We want the pressure at which ReWSe4 (P-6m2) has a density of 10.003 g/cm³. A deviation of up to 0.030 g/cm³ is acceptable. The calculations use PBE+D3(BJ) in GPAW 26.7.0. Runs are available only at 0, 1, 2 and 3 GPa.

We begin at 0 GPa. The result is 9.747 g/cm³. So far the value is too low. We know that pressure raises the density. The search therefore moves to 1 GPa. The result is 9.936 g/cm³.

The last step helped but fell short. Going on to 3 GPa gives 10.233 g/cm³. The target is bracketed by 1 GPa and 3 GPa. A run at 2 GPa, inside that range, gives 10.092 g/cm³. 1 GPa and 2 GPa are neighbouring settings. The target of 10.003 g/cm³ lies between their results. Neither result is within the tolerance. The closest run is 1 GPa, at 9.936 g/cm³. A straight line between the two results reaches the target at about 1.4 GPa.